## Searching among films that contain chlorine for a given electron affinity

This section searches 11 films that contain chlorine for an electron affinity of 3.2 eV, with a tolerance of 0.1 eV. The electron affinity is calculated for each candidate in turn, with LDA in VASP. Before these calculations, the structures were relaxed with a different method, r2SCAN. For each candidate, the band gap is already known from earlier calculations:

\begin{tabular}{lrrr}
\hline
candidate & crystal structure & film & band gap (eV) \\
\hline
RbK2Cl3(010) & Immm & 12.7 Å & 4.7 \\
CsAgCl2(001) & Cmcm & 8.3 Å & 2.6 \\
NaAgCl2(001) & – & 11 Å, Na at the surface & 1.6 \\
Rb2PdCl6(111) & Fm-3m & 22.8 Å & 1.2 \\
KCl(110) & CsCl type & 13.2 Å & 4.2 \\
YClO(100) & P4/nmm & 9.7 Å & 4.2 \\
RbCl(001) & rock salt & 16.7 Å & 4.5 \\
AgCl(001) & – & 11 Å, Ag at the surface & 0.9 \\
Rb2TeCl6(111) & Fm-3m & 12.2 Å & 2.5 \\
LiAgCl2(10-10) & R-3m & 8.6 Å & 1.8 \\
CuAgCl2(001) & – & 11 Å, Cu at the surface & 0.3 \\
\hline
\end{tabular}

For films that contain chlorine, earlier results suggest that the electron affinity is mostly smaller where the band gap is larger. The choice of candidates follows this trend.

1. The first candidate is Rb2TeCl6(111), with an electron affinity of 3.8 eV.
2. To bring the value down, a crystal with a larger band gap is chosen: CsAgCl2(001), at 2.6 eV. It gives 3.2 eV.

Since the value is within the tolerance, this crystal is the answer, and no further crystals need to be checked.